Control of the share of Ga replaced by Ge to set the lattice parameter a of GaAs (zinc blende)

For GaAs (zinc blende), the share of Ga replaced by Ge required for a lattice parameter a of 5.776 Å within 0.001 Å is located by successive GFN1-xTB runs in tblite. Calculations are available only at the following settings: 0, 3.7, 6.25 and 12.5 %.

Starting at 3.7 %, the calculation returns 5.789 Å. This is above the target. A second run at 6.25 % establishes the direction and gives 5.791 Å. Since the previous step increased the deviation, the next setting is 0 %, on the other side, with 5.776 Å. The target of 5.776 Å is thus reached within tolerance after three runs.